The goal is a crystal with a cohesive energy of 3.263 eV/atom, within 0.020 eV/atom, from among 8 crystals that contain silicon. Each candidate is computed separately using RPA@HF in VASP. All structures had been relaxed with r2SCAN+D3(BJ) before these calculations.

The table gives the known mean atomic mass for every candidate.

\begin{tabular}{lrr}
\hline
candidate & structure & mean atomic mass (u) \\
\hline
SiO2 & CdI2 type & 20 \\
SiS2 & CdI2 type & 31 \\
SiSeS & P2/m & 46 \\
SiSe2 & CdI2 type & 62 \\
Si2TeS3 & Cm & 47 \\
SiS2 & P4\_2/nmc & 31 \\
SiS2 & Ibam & 31 \\
SiTeS & Ima2 & 63 \\
\hline
\end{tabular}

For crystals that contain silicon, earlier results indicate that the cohesive energy is mostly lower where the mean atomic mass is higher. This serves as a guide.

Starting with SiS2 (Ibam), the result is 3.989 eV/atom. To bring the value down, a candidate with a higher mean atomic mass is taken: SiSeS, at 46 u. The result is 3.519 eV/atom. Since the value is too high, the search moves to a higher mean atomic mass. Si2TeS3, with 47 u, gives 3.668 eV/atom. The rule of thumb fails for Si2TeS3, whose result moved away from the target. The mean atomic mass is therefore only a partial guide, and the search continues. Since the value is too high, the search moves to a higher mean atomic mass. SiSe2, with 62 u, gives 3.251 eV/atom. This is the crystal sought. The search ends after four runs.